# The band gap across crystals with the wurtzite structure: finding a match to a target

The task is to find, among 10 crystals with the wurtzite structure, a crystal whose band gap is 0.65 eV to within 0.10 eV. Candidates are computed one by one with PBE in Elk. Note for reference: the atomic positions and cells were relaxed with PBEsol before these calculations were run. As a guide, the following table lists the mean atomic mass of each candidate, which is known beforehand.

```
candidate  mean atomic mass (u)
MgS                       28.18
LiCl                      21.20
TaAs                     127.94
CdSe                      95.69
MgTe                      75.95
CuCl                      49.50
WN                        98.92
ZnTe                      96.49
BeSe                      43.99
ZnSe                      72.18
```

Earlier results for crystals with the wurtzite structure show that those with a higher mean atomic mass mostly have a smaller band gap. This guides the choice of the next candidate.

We calculate LiCl first and obtain 6.05 eV.

To bring the value down, we pick TaAs, whose mean atomic mass of 127.94 u is higher. This yields 0.00 eV.

To bring the value up, we pick WN, whose mean atomic mass of 98.92 u is lower. This yields 0.00 eV.

Too low. The next candidate, CdSe, has a lower mean atomic mass (95.69 u) and gives 0.65 eV.

The search is therefore over: this crystal meets the requirement.